### A crystal with a chosen band gap among crystals of space group Cmmm that contain oxygen

We look for a crystal among 13 crystals of space group Cmmm that contain oxygen with a band gap of 1.51 eV. A result within 0.10 eV counts. Each candidate is calculated on its own with PBE in Quantum ESPRESSO.

The table below lists the volume per atom of each candidate. These values come from earlier calculations.

| candidate | volume per atom (Å³) |
|---|---|
| TaWO4 | 11.7 |
| NbMnO4 | 11.7 |
| Ti3GeO8 | 10.5 |
| CrCdO2 | 12.8 |
| BaTi3Pb2O9 | 12.7 |
| Sr2Cl2O | 24.6 |
| NaLiNb2O6 | 11.9 |
| Ir3WO8 | 11.2 |
| Ba2Cl2O | 28.9 |
| NaLiTa2O6 | 11.9 |
| TiSnO4 | 11.6 |
| PtRhO4 | 11.0 |
| TaIrO4 | 11.5 |

The choice was guided by earlier results for crystals of space group Cmmm that contain oxygen. In that group, those with a larger volume per atom mostly have a larger band gap.

We start with NaLiTa2O6. The result is 2.38 eV.

Since the result is too high, we look for a smaller volume per atom. Ti3GeO8 has 10.5 Å³. Its result is 1.50 eV.

This is within the tolerance of the target. So this is the crystal we were looking for.